Finding the biaxial strain in the (111) plane that gives Hf3N4 (I-43d) the wanted volume per atom

We want to find the biaxial strain in the (111) plane at which Hf3N4 (I-43d) has a volume per atom of 10.906 Å³, give or take 0.020 Å³. To find it, we run PET-MAD-S 1.6 in UPET. The set of possible runs is limited to -2, -1, 0, +1 and +2 %.

We start at 0 % and get 10.813 Å³.

The value so far is too low. We know that stretching a crystal usually gives it more volume, so the next setting should lie on the side that corrects this. That points to +1 %, which gives 10.911 Å³. So the result falls within the tolerance, and the search is finished after two runs.